Finding a target mean nearest-neighbour distance among crystals that contain zinc

The question was which of 14 crystals that contain zinc had a mean nearest-neighbour distance of 1.968 Å, within 0.030 Å. We calculated the mean nearest-neighbour distance one candidate at a time, with r2SCAN in VASP 6.6.1. For each candidate, the mean atomic mass was known in advance. The table gives it.

| candidate | structure | mean atomic mass (u) |
|---|---|---|
| ScZn2Al2InO8 | C2/m | 34 |
| Zn5Hg3SeS7 | P3m1 | 77 |
| Zn2SiGeN4 | Pc | 36 |
| ZnBeCdSe3 | P3m1 | 71 |
| ZnBeHgTe3 | Cm | 110 |
| MgZnCdO3 | Cm | 42 |
| Zn3SiGe2N6 | C2/m | 38 |
| Zn3HgS4 | P3m1 | 66 |
| Zn3Se2S | P3m1 | 64 |
| Zn3Ag5 | Amm2 | 92 |
| MgZnAg | Cmcm | 66 |
| ZnMoN2 | P-6m2 | 47 |
| Mg3Zn3Cd2Te8 | Cmm2 | 95 |
| Zn3BeTe4 | R3m | 89 |

For crystals that contain zinc, earlier data linked mean atomic mass and mean nearest-neighbour distance. A higher mean atomic mass mostly came with a larger mean nearest-neighbour distance. That guided which candidate we tried. The first candidate was MgZnCdO3. Its mean nearest-neighbour distance came out as 2.005 Å. The result was above the target. We chose Zn3SiGe2N6, whose mean atomic mass was lower at 38 u. It gave 2.011 Å. The value for Zn3SiGe2N6 went the wrong way. Mean atomic mass did not explain everything. We kept searching. With the result too high, the search moves to ScZn2Al2InO8, whose mean atomic mass is 34 u, a lower value. It yields 1.963 Å. This was the one. It met the target of 1.968 Å, and the search ended after three runs.